Finding the biaxial strain in the (010) plane at which MgZnO2 (Cm) reaches a wanted minimum direct gap

This search targets a minimum direct gap of 1.62 eV (within 0.01 eV) for MgZnO2 (Cm), varying the biaxial strain in the (010) plane. All runs use PBEsol in VASP 6.6.1. Runs can be performed at -1, 0, +1 and +2 %, but not at any intermediate setting.

At 0 %, the first result is 1.69 eV. This is too high, and one run does not show which way to go, so we try +2 %, which gives 1.55 eV.

Drawing a straight line through the latest two points puts the target near +1.0 %. At +1 %, the closest setting, the result is 1.62 eV. This matches the target of 1.62 eV within the tolerance, so the search ends.